## Finding the biaxial strain in the (001) plane that gives Ta2NbSi6 (C222) a chosen density

We want to find the biaxial strain in the (001) plane at which Ta2NbSi6 (C222) has a density of 8.21 g/cm³, give or take 0.03 g/cm³. To find it, we run r2SCAN calculations in VASP 6.6.1. The available settings are limited to -2, -1, 0, +1 and +2 %.

The first run, at 0 %, gives 7.95 g/cm³.

Our current value is too low, and stretching a crystal usually lowers its density. The search therefore moves to −2 %, which gives 8.22 g/cm³.

The result falls within the tolerance, so the search is finished after two runs.

To hit 8.21 g/cm³ exactly, interpolation between the runs suggests a setting of about −1.93 %.